**Setting the lattice parameter a of MgO (P6_3/mmc) through the choice of pressure**

Using VASP with LDA, we change the pressure for MgO (P6_3/mmc) until its lattice parameter a lies within 0.01 Å of 3.42 Å. The available settings are 0, 4, 8, 12 and 16 GPa, and no others.

At 0 GPa, the first result is 3.46 Å. The current result is too high. Because pressure usually shortens the lattice parameters, the step goes to 8 GPa. It gives 3.40 Å. The linear estimate from the last two runs is about 5.3 GPa, so the next run is at 4 GPa, the closest available setting: 3.42 Å. This meets the target: at 4 GPa the value is 3.42 Å.